Finding the pressure that gives CoRuSi4 (R-3m) its desired lattice parameter a

The aim here is to find the pressure at which CoRuSi4 (R-3m) attains a lattice parameter a of 3.717 Å, to within 0.002 Å. The answer comes from calculations with PBEsol, run in GPAW 26.7.0. Within this study, a crystal can be computed at 0, 2, 4 and 8 GPa only.

The search begins at 0 GPa, where the result is 3.742 Å.

It is well established that pressure usually shortens the lattice parameters. As the current result was too high, the setting 4 GPa was the sensible next choice, and it returned 3.716 Å.

The value is acceptably close to 3.717 Å, and no further runs are required.

Interpolation suggests that the precise value of 3.717 Å lies at around 3.85 GPa.